**How the strain along [1-100] under uniaxial stress controls the volume per atom of MoP (P6_3/mmc)**

Using UPET and PET-OMAD-S, we look for the strain along [1-100] under uniaxial stress at which the calculated volume per atom of MoP (P6_3/mmc) equals 13.897 Å³, allowing a deviation of 0.020 Å³. Keep in mind that runs are available only at -3, -1.5, 0, +1.5 and +3 %, so the answer has to be one of these values.

At 0 %, where we start, the calculation gives 14.096 Å³. Since the value is too high and stretching a crystal usually gives it more volume, there is no need to test settings on the other side. The next run, at −3 %, produces 13.909 Å³. This lies within the tolerance of the target, so the search ends here.